It was to be determined at which pressure the lattice parameter c of BaZrAl2O6 (P4/mmm) comes to 7.4790 Å within 0.0070 Å. Calculations were performed with SIESTA at the PBE level. The accessible settings are restricted to 0, 2.5, 5 and 10 GPa, and no runs are possible at any other value.

The search was started at 0 GPa. The result was 7.5494 Å. So far the result is too high. It is known that pressure usually shortens the lattice parameters. Accordingly, 2.5 GPa is chosen as the next setting, and 7.5137 Å is obtained. Drawing a straight line through the last two points yields about 4.9 GPa for the target. The next run was therefore performed at 5 GPa, giving 7.4788 Å. This lies within the tolerance, and the search is ended.

A record of the runs, in the order in which they were made, is given below.

| pressure (GPa) | c (Å) |
|---|---|
| 0 | 7.5494 |
| 2.5 | 7.5137 |
| 5 | 7.4788 |